Setting the minimum direct gap of Al3GaO6 (R3) by pressure

The task is to determine the pressure that brings the minimum direct gap of Al3GaO6 (R3) to 5.274 eV within 0.020 eV. All runs use LDA in GPAW 26.7.0. The set of permitted settings is 0, 4, 8 and 12 GPa. Runs outside this set are not possible.

Run 1 at 4 GPa: 5.143 eV. This is below the target. One run does not show which direction to go, so a second run is made at 12 GPa. It gives 5.409 eV. A straight line through the last two runs reaches the target at about 7.9 GPa. The nearest available setting is 8 GPa, which gives 5.280 eV. The result meets the target of 5.274 eV within tolerance. The search ends after three runs.